**Dependence of the volume per atom of MgZn2CdO4 (Pm) on the biaxial strain in the (100) plane**

Calculations with PET-OMat-S, performed in UPET, are used to find the biaxial strain in the (100) plane at which MgZn2CdO4 (Pm) has a volume per atom of 13.482 Å³, allowing a deviation of 0.007 Å³. Calculations are available only at the settings 0, +1, +2 and +3 %.

A first calculation at 0 % gives a value of 13.372 Å³. At this stage the value was too low. It is known that stretching a crystal usually gives it more volume. The search therefore turned to +1 %, and the result was 13.437 Å³. From the last two runs, a linear estimate puts the target at roughly +1.7 %. At +2 %, the nearest setting available, the result is 13.481 Å³. The result falls within the tolerance, which ends the search after three runs.